**Screening crystals of space group R3m for a target minimum direct gap**

Among 11 crystals of space group R3m, one with a minimum direct gap within 0.200 eV of 1.337 eV is sought. Calculations are performed with PBEsol in GPAW 26.7.0 for a single candidate at a time. Structural relaxation was carried out beforehand with a different method, LDA.

The mean atomic mass of each candidate is already known and is listed below.

| candidate | mean atomic mass (u) |
|---|---|
| ZrSnPb2O6 | 72.03 |
| Si3SnO8 | 27.58 |
| ScAlN2 | 24.99 |
| BaCaPt3O8 | 68.51 |
| Zn3CdSe3S | 72.19 |
| ZrSi3O8 | 25.29 |
| Ga2AsP | 61.34 |
| InCuPI | 84.06 |
| HfSi3O8 | 32.56 |
| GaAlN2 | 31.18 |
| CaPt3PbO8 | 73.89 |

For crystals of space group R3m, earlier results indicate that the minimum direct gap is mostly smaller where the mean atomic mass is higher. This trend is used to choose the next candidate. The search begins with HfSi3O8, which gives 4.644 eV. Since the result is too high, the search moves to a higher mean atomic mass. The candidate InCuPI, whose mean atomic mass is 84.06 u, gives 0.562 eV. A linear estimate from the last two results places the target near a mean atomic mass of 74.28 u. The nearest remaining candidate is CaPt3PbO8, with 73.89 u, which yields 0.670 eV. This is too low, so a crystal with a lower mean atomic mass is taken next. The choice is Ga2AsP, with a mean atomic mass of 61.34 u, and it gives 1.188 eV. This result matches the target within the tolerance, so the crystal is the one being looked for. The search required four runs.